Finding a crystal with a chosen density among crystals of two elements

Among 10 crystals of two elements, we want the one that reaches a density of 8.0 g/cm³, within 0.4 g/cm³. We compute the density with PBEsol in the unnamed code, one crystal after another. The table gives the mean atomic mass of each candidate, which we know from the start:

| candidate | mean atomic mass (u) |
|---|---|
| Hf2C (CdI2 type) | 123 |
| Au3Sb (Pmm2) | 178 |
| TiMo6 (C2/m) | 89 |
| In3Ni (Immm) | 101 |
| TiAl5 (P-3m1) | 30 |
| SnN (rock salt) | 66 |
| NbMo2 (P-3m1) | 95 |
| LaGa6 (Pm-3m) | 80 |
| TaW7 (P-4m2) | 183 |
| RhRu5 (P-6m2) | 101 |

For crystals of two elements, earlier results tell us something useful: when the mean atomic mass is higher, the density is mostly higher too. So we let the mean atomic mass steer the search.

First up is Au3Sb. It comes out at 15.5 g/cm³.

That lands too high. We choose In3Ni, which has a lower mean atomic mass of 101 u, and get 8.2 g/cm³.

This crystal fits 8.0 g/cm³, and the search ends here after two runs.